We look for the biaxial strain in the (001) plane that gives BaSr3O4 (Pm-3m) an in-plane stress of 3.0 GPa, within 0.4 GPa, using HSE06 calculations in the unnamed code. The available runs cover -2, -1, +1 and +2 % and nothing in between.

We start at -1 % and obtain -1.9 GPa.

The value so far is too low. Since more stretching needs more tensile stress, the next setting to try is +1 %, which gives 1.6 GPa.

Treating the change between the last two runs as linear, we expect the target near +1.8 %. The run at +2 %, the nearest available, gives 3.1 GPa.

With the target reached within the tolerance, no further runs are needed. In total the search took three runs.